## Finding the strain along [100] under uniaxial stress that gives Ba2RuSnO6 (P4/mmm) a wanted uniaxial stress

We want the uniaxial stress of Ba2RuSnO6 (P4/mmm) to come to -3.66 GPa, within 0.50 GPa, by changing the strain along [100] under uniaxial stress. Calculations with PBE in GPAW show when it does. The choice is limited to -2, -1, +1 and +2 %, the only settings at which runs can be made.

At +1 %, the first result is 2.12 GPa. Because more stretching needs more tensile stress, a value that is too high points to -2 %. That run gives -4.54 GPa. Now the target is enclosed by the runs at -2 % and +1 %. Between them we pick -1 %, which gives -2.22 GPa. The target -3.66 GPa falls between the results of the neighbouring settings -2 % and -1 %. Both are outside the tolerance, so no setting succeeds. The nearest is -2 % with -4.54 GPa, and a line through both results crosses the target at roughly -1.6 %.

The following table summarises each run in the order of calculation.

| strain (%) | uniaxial stress (GPa) |
|---|---|
| 1 | 2.12 |
| -2 | -4.54 |
| -1 | -2.22 |